Selection by heat capacity at 300 K among crystals that contain barium

Calculations with PBEsol in VASP 6.6.1 are used to identify, among 17 crystals that contain barium, a crystal with a heat capacity at 300 K of 21.0 J/(K·mol of atoms), within 0.3 J/(K·mol of atoms). Candidates are taken one at a time. The mean nearest-neighbour distance of each candidate, known from earlier calculations, is listed in the following table.

```
candidate	structure	mean nearest-neighbour distance (Å)
Ba2TaAlO6	Fm-3m	2.1455
BaZn2Si2	I4/mmm	2.6651
Ba3Al3Si2GeH3	R3	2.1426
BaRu2As2	I4/mmm	2.6148
BaBr2	Pnma	3.2375
KBa	CsCl type	4.3889
BaIr2P2	I4/mmm	2.5523
BaMg2BiAs	C2/m	2.8913
BaO	zinc blende	2.5371
BaPbF4	P4/mmm	2.5828
BaZrO3	I4/mcm	2.2538
Ba3PbF8	Pm-3m	2.5987
BaGaGeH	P3m1	2.1381
Ba5Se4S	Immm	3.2340
BaPdAs	P-6m2	2.8030
BaSr3F8	Pm-3m	2.5236
BaGaSiH	P3m1	2.1236
```

The choice was guided by a trend found in earlier results for crystals that contain barium: where the mean nearest-neighbour distance is larger, the heat capacity at 300 K is mostly higher as well.

1. For the first candidate, BaMg2BiAs, the heat capacity at 300 K comes out as 24.2 J/(K·mol of atoms).
2. This result is too high, so a crystal with a smaller mean nearest-neighbour distance is taken next: Ba3Al3Si2GeH3, with 2.1426 Å. It gives 18.8 J/(K·mol of atoms).
3. By a straight line through the last two points, the target corresponds to a mean nearest-neighbour distance of about 2.4476 Å. BaSr3F8, with 2.5236 Å, is the closest of the remaining crystals and gives 23.5 J/(K·mol of atoms).
4. A linear estimate based on the two most recent results suggests a mean nearest-neighbour distance near 2.3209 Å. Calculated next is BaZrO3, the nearest remaining at 2.2538 Å, giving 21.2 J/(K·mol of atoms).

Its value lies within the tolerance, and it is thus the crystal sought.